The question is at which biaxial strain in the (001) plane the band gap of La2Ti2O7 (Cmc2_1) reaches 2.50 eV, within 0.02 eV. I answered it with PBEsol calculations in the unnamed plane-wave code. Runs are restricted to the following settings: 0, +1, +2 and +3 %.

The first run, at 0 %, gives 2.81 eV. The first result, taken at the outermost setting, exceeded the target. The search can only move one way from there, so +2 % followed, giving 2.59 eV.

Drawing a straight line through the last two results gives roughly +2.8 %. The next run is at +3 %, the nearest available setting, and gives 2.49 eV. That result is within the tolerance of the target, which ends the search.

Below is each run in turn, in the same order as in the text above.

```
strain (%)  band gap (eV)
0                    2.81
2                    2.59
3                    2.49
```